There are 11 crystals of space group C2 that contain phosphorus to choose from. The target is an effective electron mass of 0.10 mₑ, with a tolerance of 0.01 mₑ. The candidates are calculated one after another with r2SCAN in VASP.

The next table shows one value per candidate. It is the band gap, taken from earlier calculations.

| candidate | band gap (eV) |
|---|---|
| Al3GaIn6P10 | 1.66 |
| Al8Ga2Sb5AsP4 | 1.09 |
| Al4GaSb2AsP2 | 1.12 |
| AlIn3Sb2P2 | 0.37 |
| Cd2Ge2AsP3 | 0.93 |
| AlGa3In6P10 | 1.42 |
| Zn2Ge2As3P | 0.89 |
| Ga2In3P5 | 1.45 |
| Zn3Si2GeP6 | 0.89 |
| KInP2S7 | 2.54 |
| In7As2P5 | 0.75 |

Among crystals of space group C2 that contain phosphorus, a larger band gap mostly goes with a larger effective electron mass. This is known from earlier results. It helps us choose the next candidate.

1. The first crystal to be calculated is AlIn3Sb2P2. It gives 0.06 mₑ.
2. The value lies below the target. A crystal with a larger band gap is therefore next. This is In7As2P5, at 0.75 eV. The result is 0.05 mₑ.
3. The result for In7As2P5 moved away from the target, against the rule of thumb. So the band gap is not all that counts. The search continues. Since the value is too low, the search moves to a larger band gap. The next candidate is Zn2Ge2As3P, with 0.89 eV. It gives 0.06 mₑ.
4. From the last two results, a straight line points to a band gap near 1.45 eV. Among those left, Ga2In3P5 has the closest value, 1.45 eV. The calculation gives 0.10 mₑ.

This crystal meets the target. No further candidates need to be checked.